## Finding a crystal with a given maximum zone-centre phonon frequency without LO shift among crystals of space group P4/mmm that contain oxygen

The task is to find, among 16 crystals of space group P4/mmm that contain oxygen, one whose maximum zone-centre phonon frequency without LO shift equals 827.7 cm⁻¹ within 9.0 cm⁻¹. Calculations with rigid-ion Morse in LAMMPS 22 Jul 2025 are done one candidate at a time.

Each candidate's bulk modulus is available from earlier calculations. These values appear in the table that follows.

| candidate | bulk modulus (GPa) |
|---|---|
| Ba4Zr3SnO12 | 173.7 |
| Ba3Zr2SnO9 | 171.6 |
| BaCaZr2O6 | 182.4 |
| Sr3Ti2SnO9 | 163.3 |
| Ba2CaTi3O9 | 166.2 |
| SrMgO2 | 95.5 |
| BaCaGe2O6 | 197.7 |
| Ca2ZrTiO6 | 180.6 |
| Sr3Zr2SnO9 | 172.7 |
| Nd2TiZnO6 | 149.7 |
| SrCaGe2O6 | 206.9 |
| SrCaTi2O6 | 172.9 |
| Ba2SrZr3O9 | 180.7 |
| Ba2ZrGeO6 | 182.0 |
| Ba2GeSnO6 | 167.1 |
| Ba2CaSn3O9 | 155.2 |

The choice is guided by a trend. For crystals of space group P4/mmm that contain oxygen, those with a higher bulk modulus mostly show a higher maximum zone-centre phonon frequency without LO shift. A first calculation, for Ba2CaSn3O9, gives a maximum zone-centre phonon frequency without LO shift of 798.4 cm⁻¹. The result lies below the target. We therefore turn to a crystal with a higher bulk modulus: Sr3Ti2SnO9, at 163.3 GPa. Its value is 785.3 cm⁻¹. The result for Sr3Ti2SnO9 moved away from the target, against the rule of thumb. The bulk modulus is not all that counts. The search continues. Since the value falls short, we look for a higher bulk modulus. Ba4Zr3SnO12 has 173.7 GPa, and its result is 829.3 cm⁻¹. With this result the target is met. The search ends here.